Which of 15 crystals that contain niobium comes to a density of states near the Fermi level of 0.44 states/eV per atom, within 0.02 states/eV per atom? Calculations with PBEsol in the unnamed code, made one candidate at a time, answer this.

The volume per atom of each candidate is known from earlier calculations and is listed in the following table.

| candidate | structure | volume per atom (Å³) |
|---|---|---|
| Nb7Ru | I4/mmm | 16.884 |
| TaNb2VC4 | I-4m2 | 10.517 |
| Hf2TiNbN4 | I-4m2 | 10.717 |
| TiNbC | R3m | 13.345 |
| Hf2TiNbN2 | Amm2 | 13.872 |
| NbMoO5 | Amm2 | 13.370 |
| Ta4NbN5 | P-6m2 | 10.635 |
| NbRu | P4/mmm | 15.477 |
| Zr3NbC4 | Cmmm | 12.239 |
| ZrTaNb2N4 | P-6m2 | 10.723 |
| Zr3NbC2N2 | R-3m | 11.816 |
| Zr2NbCN2 | P3m1 | 11.587 |
| NbRuMoC | P-6m2 | 13.065 |
| TiNbAl2 | I-4m2 | 16.182 |
| TiNbCN | R3m | 10.209 |

Among crystals that contain niobium, a larger volume per atom has mostly gone with a higher density of states near the Fermi level in earlier results. This guided the choice of candidates.

A first calculation for TiNbCN gave 0.33 states/eV per atom.

As the result was below the target, the next candidate needed a larger volume per atom. ZrTaNb2N4, with 10.723 Å³, gave 0.22 states/eV per atom.

ZrTaNb2N4 did not follow the expected trend, and its result lies further from the target. Factors other than the volume per atom evidently play a part. To bring the value up, I chose Zr3NbC4, whose volume per atom is larger at 12.239 Å³. Its result was 0.24 states/eV per atom.

The value was too low. Hf2TiNbN2 has a larger volume per atom (13.872 Å³) and gave 0.43 states/eV per atom.

The calculation for Hf2TiNbN2 gave 0.43 states/eV per atom, which meets the target of 0.44 states/eV per atom.